# NbW3Mo2 (Amm2): finding the strain along [010] under uniaxial stress that gives the wanted volume per atom

Target: a volume per atom of 16.31 Å³ for NbW3Mo2 (Amm2), within 0.01 Å³. To get there, the strain along [010] under uniaxial stress is changed and each run is calculated in UPET with PET-MAD-S 1.6. Runs can be done only at 0, +0.75, +1.5 and +2.25 %.

Run 1, at 0 %, yields 16.19 Å³. Stretching a crystal usually gives it more volume. With the value too low, that points to +1.5 % as the next setting. Result: 16.29 Å³. Not yet at the target, though the trend is right. At +2.25 % the result is 16.34 Å³. No setting meets the tolerance. The target of 16.31 Å³ lies between the results of +1.5 % and +2.25 %, which are neighbours, but neither is close enough. Closest is +1.5 %, at 16.29 Å³. A straight line between the two results reaches the target at about +1.80 %.